At which shear strain between [100] and [001] does the band gap of BaTiO3 (Amm2) reach 2.302 eV, within 0.008 eV? This is answered here by calculations with WC in PySCF. All structures were first relaxed with r2SCAN. Only then were the listed properties calculated, with a different method. Calculations are available only at the following settings: 0, +1.12, +2.25 and +3.38 %.

We begin at 0 %, where the calculation gives 2.176 eV.

Run one used an extreme setting and fell short of the target. With only one direction left to try, +2.25 % came next and gave 2.301 eV. That result is close enough to the target of 2.302 eV, and no further runs are needed.